Which of 11 crystals of two elements has a Fermi velocity of 3.7 ×10⁵ m/s, within 0.1 ×10⁵ m/s? The Fermi velocity is calculated for one candidate at a time with LDA in FLEUR. Prior to these calculations, all structures were relaxed using rVV10. Each candidate is listed below together with its known mean atomic mass.

```
candidate    structure  mean atomic mass (u)
TiTe2        CdI2 type                 101.0
FeS             P4/nmm                  44.0
RhTe2        CdI2 type                 119.4
CuCl2           P4/mmm                  44.8
MoTe2        CdI2 type                 117.0
NiCl2           P4/mmm                  43.2
ZrTe2        CdI2 type                 115.5
VSe2         CdI2 type                  69.6
IrTe2        CdI2 type                 149.1
FeTe            P4/nmm                  91.7
GeTe       zinc blende                 100.1
```

The selection is guided by a trend seen in earlier results for crystals of two elements: those with a higher mean atomic mass tend to have a higher Fermi velocity.

1. RhTe2 is calculated first. Its Fermi velocity is 5.6 ×10⁵ m/s.
2. The result is too high, so a crystal with a lower mean atomic mass is taken next: CuCl2, with a mean atomic mass of 44.8 u. It gives 3.7 ×10⁵ m/s.

This crystal therefore meets the requirement, and the search concludes after two runs.